Goal: a band gap of 3.21 eV, within 0.10 eV, among 14 crystals that contain zinc. One candidate per run, calculated with HSE06@PBE in GPAW 26.7.0. Geometries were relaxed with PBEsol in a preceding step. The mean atomic mass of each candidate is already known:

| candidate | structure | mean atomic mass (u) |
|---|---|---|
| Zn2CdHgSe4 | Pm | 95.0 |
| ZnS | NiAs type | 48.7 |
| Zn3HgTe4 | Cm | 113.4 |
| ZnPb2Se3 | P3m1 | 119.4 |
| Ca2ZnWO6 | Fm-3m | 42.5 |
| ZnGeAsP | P-4 | 61.0 |
| Mg4Zn3O7 | C2/m | 29.0 |
| Mg3Zn2CdO6 | Cm | 34.3 |
| Zn3AlGa2In3O12 | Cm | 42.8 |
| Mg3ZnSeS3 | Pmm2 | 39.2 |
| Zn3P2 | P4_2/nmc | 51.6 |
| Mg2ZnCdSe4 | C2/m | 67.8 |
| Zn2SeS | F-43m | 60.4 |
| Zn6Te2SeS3 | Pmm2 | 68.6 |

In earlier results on crystals that contain zinc, mean atomic masses and band gaps mostly move in opposite directions, a higher mean atomic mass going with a smaller band gap. The search relies on this.

1. First, Zn3P2 is calculated. Its band gap is 1.01 eV.
2. This is too low, so the next candidate has a lower mean atomic mass: Mg4Zn3O7, with 29.0 u. It gives 4.20 eV.
3. From a straight line through the last two runs, the target lies near a mean atomic mass of 36.0 u. Mg3Zn2CdO6 (34.3 u) is nearest among the rest and gives 3.15 eV.

This crystal is the one sought, and the search ends.